Task: find the biaxial strain in the (100) plane at which LiNi3Cu3Sn (Amm2) has a mean nearest-neighbour distance of 2.4810 Å ± 0.0030 Å, using r2SCAN in VASP. The available settings are -2.4, -1.6, -0.8 and 0 %, and no others.

At -0.8 %, the first result is 2.5021 Å.

The current result is too high. Because stretching a crystal usually moves its atoms apart, the step goes to -2.4 %. It gives 2.4749 Å.

The next run, at -1.6 %, lies inside the bracket formed by -2.4 % and -0.8 %, which contains the target. It gives 2.4895 Å.

No setting reaches the target 2.4810 Å within the tolerance. The target lies between the results for the neighbouring settings -2.4 % and -1.6 %, and the closer one is -2.4 % with 2.4749 Å. Linear interpolation puts the target at about -2.07 %.